I want to find, among 12 crystals that contain lutetium, one with a minimum direct gap of 3.70 eV, within 0.20 eV. I compute the candidates one after another with PBE in GPAW.

Known values of the volume per atom, from earlier calculations, for each candidate:

| candidate | volume per atom (Å³) |
|---|---|
| LuAlO3 (R3m) | 11.69 |
| La2LuAlO6 (P4/mmm) | 13.32 |
| LuTlO2 (R-3m) | 16.61 |
| LuBO3 (R-3c) | 11.60 |
| LuNbO4 (Cmmm) | 13.05 |
| CsLu2AsC (P4mm) | 33.18 |
| Lu2AlGaO6 (R3) | 11.16 |
| LuAlO3 (C2/m) | 11.72 |
| LuF3 (P-3c1) | 11.44 |
| LaLuAl2O6 (P-3m1) | 12.73 |
| SrLuCuS3 (Cmcm) | 21.42 |
| LuNiSb (half-Heusler) | 20.53 |

In earlier results for crystals that contain lutetium, the ones with a larger volume per atom have mostly shown a smaller minimum direct gap. This guides which candidate I try next.

For the first candidate, La2LuAlO6, the result is 1.37 eV. Too low. The next candidate has a smaller volume per atom: Lu2AlGaO6 (11.16 Å³). The result is 4.04 eV. The linear estimate points to a volume per atom of about 11.44 Å³. I take LuF3, whose volume per atom of 11.44 Å³ is nearest among the remaining ones, and get 7.34 eV. The result for LuF3 went against the expected direction, so the volume per atom is not all that matters. I carry on with the search. With the result above the target, I go to a larger volume per atom and calculate LuNbO4 (13.05 Å³). It gives 2.35 eV. I estimate with a straight line through the last two results that the target lies at a volume per atom of about 12.61 Å³. The nearest remaining candidate, LaLuAl2O6 (12.73 Å³), gives 3.58 eV. This crystal is the one I was looking for, so the search ends here.